# Locating a target maximum zone-centre phonon frequency without LO shift for PtSi (Pnma) by varying the biaxial strain in the (001) plane

To find the biaxial strain in the (001) plane that brings the maximum zone-centre phonon frequency without LO shift of PtSi (Pnma) to 414.05 cm⁻¹ within 0.80 cm⁻¹, a series of PBEsol calculations was run in the unnamed plane-wave code. Calculations are, however, available only at -2, -1, 0, +1 and +2 %, so the answer must be drawn from these settings alone.

A first calculation at 0 % produces 404.58 cm⁻¹. The result lies below the target, but one run cannot indicate the direction to move. A second run at −1 % gives 408.40 cm⁻¹. On a linear estimate, the target should be met at approximately −2.5 %. The closest setting on offer is −2 %, and there the result is 413.59 cm⁻¹. The result lies within the tolerance, so no further runs are needed.

The runs described above are listed in the table below, in the order in which they were carried out.

```json
[
  {"strain (%)": 0, "max. phonon at Γ, no LO shift (cm⁻¹)": 404.58},
  {"strain (%)": -1, "max. phonon at Γ, no LO shift (cm⁻¹)": 408.40},
  {"strain (%)": -2, "max. phonon at Γ, no LO shift (cm⁻¹)": 413.59}
]
```